# Searching crystals that contain germanium for a given minimum direct gap

Among 14 crystals that contain germanium, we look for one with a minimum direct gap of 5.9 eV, to within 0.1 eV. Each candidate is calculated in turn, with PBEsol in ABINIT 10.8.3.

Here is the formation energy for each candidate, taken from earlier calculations.

| candidate | structure | formation energy (eV/atom) |
|---|---|---|
| HfSi2GeO8 | Cmm2 | −2.610 |
| HfPtGe | half-Heusler | −1.010 |
| Sc2GeS4 | I-4m2 | −1.427 |
| CsNaGeF6 | F-43m | −2.705 |
| ZrGeO4 | P4/nbm | −2.616 |
| GeSnO4 | P-42_1m | −1.683 |
| CsGeBrCl2 | P4/mmm | −1.351 |
| Si3GeC4 | Amm2 | −0.110 |
| SiGeO4 | P-42_1m | −2.253 |
| Ge2SnO6 | C222 | −1.460 |
| HfGeO4 | I-4m2 | −2.571 |
| HfNiGe | half-Heusler | −0.801 |
| TiGeO4 | Cmmm | −2.434 |
| SrAlGeH | P3m1 | −0.548 |

We can use a trend from earlier results. For crystals that contain germanium, the minimum direct gap is mostly smaller where the formation energy is higher.

Starting with CsGeBrCl2, we get 0.3 eV. The value is too low. Going to a lower formation energy, the next candidate is CsNaGeF6 at −2.705 eV/atom, giving 5.8 eV. This crystal meets the target, and we stop after two runs.